Among 8 selenium-doped crystals, the aim is to find a crystal with a change in volume per atom of 4.65 %, within 0.20 %. The calculations use SevenNet-l3i5+D3(BJ) in SevenNet and treat one candidate at a time.

The table below collects the distance to the site's neighbours of the candidates, as found in earlier calculations.

```
candidate  crystal structure                      defect  mean distance to neighbours (Å)
HfSnS4                 P-3m1  Se-doped, cell of 24 atoms                            2.668
TiPI                    P3m1  Se-doped, cell of 27 atoms                            2.545
Ca3GeO                 Pm-3m  Se-doped, cell of 40 atoms                            2.595
Li3Bi               P6_3/mmc  Se-doped, cell of 24 atoms                            2.903
SrSiO3                   P-1  Se-doped, cell of 30 atoms                            2.180
SrRu2O6                P-31m  Se-doped, cell of 27 atoms                            2.402
HfTiCl8                   P2  Se-doped, cell of 30 atoms                            2.535
Sb4AsPS4                  Cm  Se-doped, cell of 30 atoms                            2.761
```

Since earlier results for selenium-doped crystals show that those with a larger distance to the site's neighbours mostly have a smaller change in volume per atom, the distance to the site's neighbours of each candidate offered a guide to where its change in volume per atom would lie.

For the first candidate, Se-doped HfTiCl8, the calculated change in volume per atom is -0.47 %. The result lies below the target. The next candidate therefore has a smaller distance to the site's neighbours: Se-doped SrSiO3, at 2.180 Å, which gives 7.92 %. According to a straight line through the last two results, a distance to the site's neighbours of about 2.318 Å should meet the target. The closest of the remaining crystals is Se-doped SrRu2O6, with 2.402 Å, which gives 1.62 %. The search stops without a match. Based on the values obtained so far, a suitable crystal would need a distance to the site's neighbours from 2.180 Å to 2.402 Å, and no remaining candidate has one in that range. Of the crystals computed, Se-doped SrRu2O6 came nearest, with 1.62 %.